Which biaxial strain in the (0001) plane gives BaMnO3 (P6_3/mmc) the strain normal to the plane we want

Here's the question. At what biaxial strain in the (0001) plane does the strain normal to the plane of BaMnO3 (P6_3/mmc) reach 0.29 %, within 0.03 %? We answer it with PBEsol calculations in GPAW 26.7.0. We can't pick any setting we like. We can run at -1.5, -0.75, +0.75 and +1.5 %, and only there.

The first run is at +1.5 %, and it gives -0.27 %.

The last value was too low. We know a crystal that is stretched in a plane usually gets thinner across it. That tells us the side to search. +0.75 % is next, and it gives -0.14 %.

Put a straight line through those two points. The target sits at roughly -1.73 %. We run -1.5 %, the nearest setting, and get 0.31 %.

Close enough to 0.29 %. We can stop.